At which biaxial strain in the (0001) plane does the in-plane stress of BaVSe3 (P6_3/mmc) reach 2.21 GPa, within 0.20 GPa? We answer this with a series of PBE calculations in GPAW. Runs were possible at -3, -1.5, +1.5 and +3 % and at no other settings, which limits the question to these points.

The search opens with a run at -3 %, which gives -2.72 GPa.
The value so far was too low. Because more stretching needs more tensile stress, the next run used +1.5 %, which gave 1.12 GPa.
The straight line through the two latest points crosses the target at about +2.8 %, and the nearest available setting, +3 %, yields 2.14 GPa.
This meets the target of 2.21 GPa within the tolerance, and the search stops.

Taken together, the runs form the sequence shown in the table below, from first to last.

```
strain (%)  in-plane stress (GPa)
-3                          -2.72
1.5                          1.12
3                            2.14
```